Which of 13 crystals that contain silicon has a band gap of 5.95 eV, within 0.20 eV? We calculate the band gap with MS2 in VASP, one candidate at a time. Before these calculations, all structures were relaxed with PBEsol. The table below lists the mean atomic mass of each candidate, which is already known.

| candidate | structure | mean atomic mass (u) |
|---|---|---|
| TiSiO4 | P2 | 23.32 |
| SiGeO4 | P6_3mc | 27.45 |
| TiSiC2 | R3m | 24.99 |
| CoPtRu2Si4 | Pm | 71.06 |
| GeSiC2 | R3m | 31.18 |
| Si3Ge2 | Imm2 | 45.90 |
| Si4GeC | Cm | 32.83 |
| SiO2 | P4_12_12 | 20.03 |
| SiO2 | P4_32_12 | 20.03 |
| Os4Si3Ge | R3 | 114.73 |
| CoPt4Ru2Si2Ge2 | P3m1 | 112.98 |
| MnGa2SiO6 | P-6m2 | 31.85 |
| Si3Ge2Sn | Imm2 | 58.04 |

When choosing among crystals that contain silicon, it helps that a higher mean atomic mass has mostly gone with a smaller band gap in earlier results for such crystals. We let this guide the search. The first candidate is CoPt4Ru2Si2Ge2, and its band gap comes out at 0.00 eV. The value lies below the target, so we turn to GeSiC2, whose mean atomic mass of 31.18 u is lower. It comes out at 0.55 eV. That is too low, so next we take a crystal with a lower mean atomic mass: SiO2 (P4_32_12), whose mean atomic mass is 20.03 u. It gives 6.09 eV. This is the crystal that meets the target, found after three runs.